Crystals that contain sodium: screening for a given minimum direct gap

This page records a search among 14 crystals that contain sodium for a minimum direct gap of 3.41 eV (tolerance 0.10 eV). Calculations were done one by one with r2SCAN in VASP. I used structures that had already been relaxed with PBE.

The table below lists the mean atomic mass of each candidate, which was already known.

\begin{tabular}{lrr}
\hline
candidate & structure & mean atomic mass (u) \\
\hline
Rb3NaH4 & Pmmm & 35.43 \\
K5NaTe3 & P-62m & 66.81 \\
NaBiO2 & C2/m & 65.99 \\
Na2SeO & P-6m2 & 35.24 \\
NaInSO & Pmm2 & 46.47 \\
NaLaZr2O6 & Fm-3m & 44.03 \\
Na3NbH6O7 & R3 & 16.47 \\
Na2WSe4 & P-62m & 77.96 \\
KNa2SbI6 & P4/m & 96.82 \\
Na2TaSbO6 & R-3 & 44.47 \\
NaScSn2O6 & I-42m & 40.14 \\
NaLaSn2O6 & Fm-3m & 49.53 \\
NaBiO2 & C2/c & 65.99 \\
NaLiTa2O6 & Amm2 & 48.78 \\
\hline
\end{tabular}

The choice follows a trend seen earlier among crystals that contain sodium, where a higher mean atomic mass mostly goes with a smaller minimum direct gap.

For NaBiO2 (C2/m), the first one I calculated, the minimum direct gap is 1.96 eV.

Since the result is below the target, I picked Na2TaSbO6, with a lower mean atomic mass of 44.47 u. Its result is 3.39 eV.

Na2TaSbO6 meets the target with 3.39 eV, after two runs.